### Finding the share of N replaced by C that gives Hf4N3 (I4/mmm) a chosen lattice parameter c

I tried to determine the share of N replaced by C at which Hf4N3 (I4/mmm) reaches a lattice parameter c of 9.2315 Å, allowing a deviation of 0.0100 Å. All runs were done with PET-OMat-S in UPET 0.3.1. Runs were possible only at 0, 33.3, 66.7, 83.3 and 100 %, so I had to choose from these values.

I started at 0 % and got 9.0629 Å. The starting setting was already at the limit of the range, and the value was too low, so only one direction was left to search. The run with 33.3 % gave 9.1379 Å. To go further in the same direction, I ran 66.7 % next and obtained 9.2384 Å. The result is within the tolerance, which ended the search after three runs. From an interpolation between the runs, 9.2315 Å itself would be reached at about 64.4 %.